## Finding the biaxial strain in the (001) plane that gives TiAg (P4/nmm) a chosen volume per atom

The task is to find the biaxial strain in the (001) plane at which TiAg (P4/nmm) has a volume per atom of 16.98 Å³, to within 0.03 Å³. The calculations use PBEsol in the unnamed plane-wave code. Only the following settings are available for runs: -1.5, 0, +1.5 and +3 %.

The first run, at 0 %, gives 16.60 Å³. Our current result is too low. We know that stretching a crystal usually gives it more volume, and this tells us to move to +1.5 %. There the value is 16.80 Å³. A straight line through the last two runs reaches the target at about +2.9 %. The nearest available setting is +3 %, which gives 16.97 Å³. Since this is within the tolerance, the search is finished after three runs.